Which of 11 crystals that contain silicon has a maximum zone-centre phonon frequency without LO shift of 414.75 cm⁻¹, to within 7.00 cm⁻¹? The maximum zone-centre phonon frequency without LO shift is obtained candidate by candidate from r2SCAN calculations in VASP. The following table gives the known mean atomic mass of every candidate.

\begin{tabular}{lr}
\hline
candidate & mean atomic mass (u) \\
\hline
Ta3Si (Pm-3n) & 142.7 \\
SiGe2Sn (P-4m2) & 73.0 \\
Si2Ge3Sn (Imm2) & 65.5 \\
Si2Ge (Imm2) & 42.9 \\
Ru2SiGe (Heusler) & 75.7 \\
TaSi (rock salt) & 104.5 \\
LaSi2 (P4\_132) & 65.0 \\
MnAuSi (half-Heusler) & 93.3 \\
IrMoSi (half-Heusler) & 105.4 \\
TaSiAs (P4/nmm) & 94.7 \\
YRh2Si2 (I4/mmm) & 70.2 \\
\hline
\end{tabular}

Earlier results for crystals that contain silicon show that those with a higher mean atomic mass mostly have a lower maximum zone-centre phonon frequency without LO shift. This trend guides the choice of candidates.

The search begins with MnAuSi, whose maximum zone-centre phonon frequency without LO shift comes out as 224.91 cm⁻¹. The value lies below the target. The search therefore moves to Si2Ge, with a lower mean atomic mass of 42.9 u, and obtains 487.18 cm⁻¹. By a linear estimate, the target corresponds to a mean atomic mass of about 56.8 u. LaSi2, whose mean atomic mass of 65.0 u is nearest among the remaining candidates, yields 410.12 cm⁻¹. The result matches the target of 414.75 cm⁻¹ within the tolerance, so this is the crystal that was looked for.